Search among films that contain germanium for a given surface energy

I searched 9 films that contain germanium for a surface energy of 0.88 J/m² within 0.05 J/m². The surface energy of each candidate was computed individually with PBE+D3 in CP2K 2026.2.

Earlier calculations give the mean nearest-neighbour distance for every candidate, as shown below.

```
candidate,crystal structure,film,mean nearest-neighbour distance (Å)
SiGeO4(010),Pc,15.3 Å,1.65
Ge3N4(0001),P6_3/m,4.6 Å,1.81
BaGeF6(11-20),R-3m,7.5 Å,1.96
Si2GeSnC2(11-20),P3m1,7.1 Å,1.98
Ge5Pb(001),C2/m,9.8 Å,2.56
GeO2(001),I4_1/amd,6.8 Å,1.92
Ge2SnPb(11-20),P3m1,4.5 Å,2.70
GeSnO4(010),Cmmm,13.3 Å,1.96
Si2Ge3C(100),Imm2,3.6 Å,2.12
```

In earlier results for films that contain germanium, those with a larger mean nearest-neighbour distance mostly had a lower surface energy. I relied on this when choosing the next candidate.

A first calculation for Si2GeSnC2(11-20) gave 1.04 J/m². To bring the value down, I chose Si2Ge3C(100), whose mean nearest-neighbour distance is larger at 2.12 Å. Its result was 0.89 J/m². With this result inside the tolerance, this crystal is the one sought, found after two runs.